We want to find the strain along [0001] under uniaxial stress at which TaMoTe2S2 (P-6m2) has a uniaxial stress of 0.404 GPa, allowing 0.080 GPa either way. Each run is a calculation with rev-vdW-DF2 in VASP. Runs are available at -1.6, -0.8, +0.8 and +1.6 % and at no other settings.

Our starting point is -1.6 %, which gives -0.956 GPa. The result is too low, and more stretching needs more tensile stress. Following that, we choose -0.8 % for the next run and obtain -0.459 GPa. A straight line through the last two runs reaches the target at about +0.59 %. The nearest available setting is +0.8 %, which gives 0.359 GPa. This is close enough: +0.8 % gives 0.359 GPa, so the target of 0.404 GPa is met after three runs.